We want the biaxial strain in the (0001) plane at which CuScO2 (R-3m) has a density of 4.53 g/cm³, give or take 0.01 g/cm³. I used PBEsol in VASP to find it. At the moment the only settings I can compute are 0, +1.5, +3 and +4.5 %.

At 0 %, the first result is 4.63 g/cm³. Right now the value is too high. Since stretching a crystal usually lowers its density, I moved to +3 %. The value there is 4.43 g/cm³. A straight line through the last two runs reaches the target at about +1.5 %. The nearest available setting is +1.5 %, which gives 4.53 g/cm³. This one is within the tolerance. The search is finished.